Which of the crystals of two elements has the wanted band gap

Which of 9 crystals of two elements has a band gap of 6.00 eV, within 0.20 eV? The band gap is calculated with rSCAN in Quantum ESPRESSO 7.5, one candidate at a time. The crystal structures were relaxed beforehand with PBE.

For guidance, here is the known mean atomic mass of each candidate:

| candidate | mean atomic mass (u) |
|---|---|
| TaSi (Cmmm) | 104.5 |
| MgO (rock salt) | 20.2 |
| HfO2 (P4_2/nmc) | 70.2 |
| FeCo (CsCl type) | 57.4 |
| SiO2 (P6_322) | 20.0 |
| AgCl (CsCl type) | 71.7 |
| SrS (rock salt) | 59.8 |
| SiO2 (P3_121) | 20.0 |
| CoSi (P2_13) | 43.5 |

We rely on a trend seen in crystals of two elements. There, the band gap is mostly smaller when the mean atomic mass is higher. The trend applies only to crystals of two elements.

1. The first candidate is FeCo. Its band gap comes out at 0.00 eV.
2. Below target. We move to a lower mean atomic mass and calculate SiO2 (P3_121), at 20.0 u. This gives 6.19 eV.

This crystal meets the target. No further candidates are needed.